### The biaxial strain in the (100) plane at which LaTaSiGeO8 (I-4m2) reaches a given volume per atom

To find the biaxial strain in the (100) plane at which LaTaSiGeO8 (I-4m2) has a volume per atom of 12.49 Å³ (within 0.03 Å³), calculations were run with PET-OMAD-S using UPET 0.3.1. The settings covered by the runs are -1.5, -0.75, 0, +0.75 and +1.5 %. No other settings can be checked with this data.

At 0 %, the first calculation gives 12.30 Å³.

At this point the value is too low. The search continues on the side given by the fact that stretching a crystal usually gives it more volume, which leads to +0.75 % and a result of 12.43 Å³.

The direction was right, but the step was too short. The next run, at +1.5 %, gives 12.57 Å³.

Between the neighbouring settings +0.75 % and +1.5 %, the result passes through the target of 12.49 Å³. Neither of the two results is within the tolerance, however, so no setting is accepted. The closest result comes from +0.75 % and is 12.43 Å³. A linear estimate places the target at about +1.07 %.